### Locating the strain along [0001] under uniaxial stress that yields a desired density for GeSn2C (P3m1)

At which strain along [0001] under uniaxial stress does the density of GeSn2C (P3m1) reach 5.890 g/cm³, within 0.005 g/cm³? We answer this with PBE calculations in VASP. No setting other than -1, 0, +1 and +2 % can be sampled.

We start at -1 % and obtain 5.918 g/cm³. +1 % is chosen next because the value is too high and stretching a crystal usually lowers its density. This run gives 5.854 g/cm³. A straight line through the last two runs reaches the target at about -0.1 %. The nearest available setting, 0 %, gives 5.887 g/cm³. No further adjustment is required, as this result meets the tolerance.